Which of 8 crystals that contain niobium has a longitudinal speed of sound of 4.4 km/s, to within 0.2 km/s? We calculate the longitudinal speed of sound for one candidate at a time, using revPBE in SIESTA. The mean nearest-neighbour distance of every candidate is already known from earlier calculations, and the values are collected in the following table.

```
candidate   structure  mean nearest-neighbour distance (Å)
TiNbC2         P4/mmm                                2.211
NbIr3      Cu3Au type                                2.781
NbSF2          P4/mmm                                2.137
NbW              Cmmm                                2.812
TaNb        CsCl type                                2.884
TaNb             Cmmm                                2.883
NbRh3      Cu3Au type                                2.765
NbC         rock salt                                2.250
```

For crystals that contain niobium, earlier results indicate that mean nearest-neighbour distance and longitudinal speed of sound mostly run against each other. A larger mean nearest-neighbour distance tends to mean a smaller value of longitudinal speed of sound, and we let this steer the search. We start with NbW, for which the calculation gives 5.0 km/s. We are above the target and therefore move to a larger mean nearest-neighbour distance. For TaNb (CsCl type), at 2.884 Å, we find 4.5 km/s. The result meets the condition, so this is the crystal sought, found after two runs.